Screening crystals that contain cobalt for a chosen value of the density

Calculations with PBE in VASP are used, one candidate at a time, to find which of 11 crystals that contain cobalt has a density of 8.37 g/cm³ to within 0.10 g/cm³.

Already known for all candidates, the mean atomic mass is collected in the table below.

<table>
<tr><th>candidate</th><th>structure</th><th>mean atomic mass (u)</th></tr>
<tr><td>Co2PtSi6</td><td>I4/mmm</td><td>53</td></tr>
<tr><td>Co2NiSi6</td><td>Cmcm</td><td>38</td></tr>
<tr><td>FeCoNi2</td><td>I-4m2</td><td>58</td></tr>
<tr><td>Fe2Co21B6</td><td>Fm-3m</td><td>49</td></tr>
<tr><td>Co8RhIr</td><td>P3m1</td><td>77</td></tr>
<tr><td>Mn2Co2N</td><td>Cmmm</td><td>48</td></tr>
<tr><td>Fe2CoNi</td><td>Pmmm</td><td>57</td></tr>
<tr><td>Ce2ZrCoO6</td><td>Fm-3m</td><td>53</td></tr>
<tr><td>CeCo2SiGe</td><td>I4mm</td><td>72</td></tr>
<tr><td>ZrCoH3</td><td>Cmcm</td><td>31</td></tr>
<tr><td>FeCo2S4</td><td>C2/m</td><td>43</td></tr>
</table>

Within crystals that contain cobalt, earlier results show that the density is mostly higher where the mean atomic mass is higher. This tendency guides the selection.

A first calculation for Co2PtSi6 yields 6.39 g/cm³.

With the value too low, Co8RhIr follows, having a higher mean atomic mass of 77 u. It gives 10.79 g/cm³.

Since the value is too high, a crystal with a lower mean atomic mass is chosen next. This is FeCoNi2, with 58 u, and it gives 8.70 g/cm³.

To bring the value down, the next candidate is Fe2CoNi, whose mean atomic mass is lower at 57 u. The result is 8.41 g/cm³.

Since the result is close enough to the target of 8.37 g/cm³, this is the crystal sought, found after four runs.